I looked for a crystal among 13 crystals that contain chromium with a Young's modulus of 153.0 GPa, give or take 10.0 GPa. Each candidate was calculated in turn with PET-OMat-S in UPET 0.3.1. Earlier calculations already give the mean nearest-neighbour distance for all candidates. Here they are:

```json
[
  {"candidate": "TaCrAlC (P6_3mc)", "mean nearest-neighbour distance (Å)": 2.213},
  {"candidate": "Na3CrI6 (P-31c)", "mean nearest-neighbour distance (Å)": 2.908},
  {"candidate": "MnCrP (P4/nmm)", "mean nearest-neighbour distance (Å)": 2.307},
  {"candidate": "Cr12CdHgGe2 (Fm-3)", "mean nearest-neighbour distance (Å)": 2.220},
  {"candidate": "NbCrAlC (P-6m2)", "mean nearest-neighbour distance (Å)": 2.241},
  {"candidate": "VCrCd2Pt2 (R3m)", "mean nearest-neighbour distance (Å)": 2.604},
  {"candidate": "VCrN2 (Pmm2)", "mean nearest-neighbour distance (Å)": 2.031},
  {"candidate": "CrNi4 (I4/m)", "mean nearest-neighbour distance (Å)": 2.460},
  {"candidate": "Cr3AlCd2S8 (R-3m)", "mean nearest-neighbour distance (Å)": 2.442},
  {"candidate": "Ta3V2CrC6 (P-6)", "mean nearest-neighbour distance (Å)": 2.027},
  {"candidate": "ScCrInC (P-6m2)", "mean nearest-neighbour distance (Å)": 2.336},
  {"candidate": "CrNiAs (Pmm2)", "mean nearest-neighbour distance (Å)": 2.385},
  {"candidate": "Ti2CrWC4 (R-3m)", "mean nearest-neighbour distance (Å)": 2.132}
]
```

Among crystals that contain chromium, a larger mean nearest-neighbour distance has mostly gone with a lower Young's modulus in earlier results, so I let that guide which candidate to try.

I started with Cr12CdHgGe2, which gives 202.0 GPa. To bring the value down I chose MnCrP, with a larger mean nearest-neighbour distance (2.307 Å). It gives 192.1 GPa. Drawing a straight line through the last two results points to a mean nearest-neighbour distance near 2.651 Å. I ran VCrCd2Pt2, with 2.604 Å, and got 35.5 GPa. By a straight line through the two latest results, the target lies near a mean nearest-neighbour distance of 2.381 Å. So next is CrNiAs, at 2.385 Å: 58.9 GPa. Below the target, so I went to a smaller mean nearest-neighbour distance. ScCrInC (2.336 Å) gives 148.5 GPa. That matches the target of 153.0 GPa within the tolerance, so this crystal is the one, found after five runs.